Selecting by transverse speed of sound from a set of crystals of space group P-4m2

Problem: among 8 crystals of space group P-4m2, find one with a transverse speed of sound within 0.04 km/s of 1.26 km/s. Method: PBEsol+D3(BJ), in SIESTA, calculating one candidate after another.

To guide the search, we use the mean atomic mass of each candidate, which is already available:

| candidate | mean atomic mass (u) |
|---|---|
| MgCdS2 | 50 |
| MgCdTe2 | 98 |
| CdZnS2 | 60 |
| Ga2AsP | 61 |
| In2AsP | 84 |
| MgCdSe2 | 74 |
| ZnHgSe2 | 106 |
| HgCdSe2 | 118 |

Earlier calculations on crystals of space group P-4m2 show that the transverse speed of sound mostly decreases as the mean atomic mass increases. This rule, which we apply only to crystals of space group P-4m2, guides the choice.

The first candidate is In2AsP, and its transverse speed of sound comes out as 2.36 km/s. Since the value is too high, we look for a higher mean atomic mass. HgCdSe2, at 118 u, gives 1.28 km/s. We have found the crystal we were looking for, which ends the search.